Using PET-OMAD-S in UPET 0.3.1, we calculate the mean nearest-neighbour distance of 15 crystals of two elements one by one until we find a mean nearest-neighbour distance of 2.7893 Å within 0.0400 Å. The table lists the mean atomic mass of the candidates, which is known in advance.

```
candidate	structure	mean atomic mass (u)
TaRu	R-3m	141.01
Mg3In2	R-3m	60.51
Si3N4	P6_3/m	20.04
Au3Rh	Cu3Au type	173.45
SiPb3	P-4m2	162.42
NiB	Pnma	34.75
Cu2Pt	P2_1/m	107.39
HfBe	CsCl type	93.75
AgAu4	C2/m	179.15
In2O3	R-3c	55.53
NiRh3	P-6m2	91.86
ScN	zinc blende	29.48
CuAu	P4/mmm	130.26
Si5Ge3	Cm	44.79
CsI	rock salt	129.91
```

Earlier results for crystals of two elements show that those with a higher mean atomic mass mostly have a larger mean nearest-neighbour distance. We use this to decide which candidate to try next.

For AgAu4, the first crystal we calculate, the mean nearest-neighbour distance is 2.8549 Å.

That is too high, so the next candidate has a lower mean atomic mass: Au3Rh, with 173.45 u. It gives 2.8274 Å.

The search ends here, since this is the crystal we wanted.